### Crystals of two elements: screening by minimum direct gap

This entry looks for a minimum direct gap of 1.739 eV, to within 0.090 eV, among 11 crystals of two elements, calculating one candidate at a time with MGGAC in VASP 6.6.1. No relaxation was part of these runs. The structures had already been relaxed with HSE06. Known mean atomic mass for all candidates:

| candidate | mean atomic mass (u) |
|---|---|
| Cu3N (ReO3 type) | 51.2 |
| TiO2 (Pnma) | 26.6 |
| GeS2 (I-42d) | 45.6 |
| SnO2 (rutile) | 50.2 |
| SiC (P6_3mc) | 20.0 |
| Ga2S3 (Cc) | 47.1 |
| SrN6 (Fddd) | 24.5 |
| WO3 (Pbcn) | 58.0 |
| InP (zinc blende) | 72.9 |
| HgSe (P3_221) | 139.8 |
| Nb2O5 (C2/m) | 38.0 |

For crystals of two elements, past results show a higher mean atomic mass usually together with a smaller minimum direct gap. Candidates are picked accordingly. Starting with SrN6, the result is 4.528 eV. Above target, so the next pick is InP, whose mean atomic mass, 72.9 u, is higher. Result: 1.778 eV. This is the crystal we were looking for, so the search stops here.